### Searching crystals of four elements for a target formation energy

The question is which of 9 crystals of four elements has a formation energy of -1.049 eV/atom. A tolerance of 0.100 eV/atom is allowed. Each candidate is calculated one at a time with LDA in VASP 6.6.1.

From earlier calculations we have the following volumes per atom.

```
candidate           volume per atom (Å³)
GaSb2AsP2 (P3m1)                   26.39
VNiSi2Ge2 (F222)                   13.20
Y2HfSiO7 (Cm)                      13.99
InBSbP (P3m1)                      21.02
Ba2LaTaO6 (P4/mmm)                 16.01
ZrCr2MoN4 (P3m1)                    9.21
Al5BPN5 (P3m1)                     10.59
OsPbAsP (P3m1)                     23.33
TaNbSiC (Pmm2)                     14.03
```

Among crystals of four elements, a larger volume per atom mostly goes with a higher formation energy. Earlier results show this. We use it to pick the next candidate.

First candidate: GaSb2AsP2, with a formation energy of 0.152 eV/atom.

Too high. The next candidate needs a smaller volume per atom. We take InBSbP, at 21.02 Å³. The result is 0.143 eV/atom.

This is too high. So a crystal with a smaller volume per atom comes next. That is TaNbSiC, with a volume per atom of 14.03 Å³. It gives -0.205 eV/atom.

The value is too high. We choose ZrCr2MoN4, whose volume per atom is smaller, at 9.21 Å³. It returns -0.993 eV/atom.

This crystal meets the target of -1.049 eV/atom. The search stops here.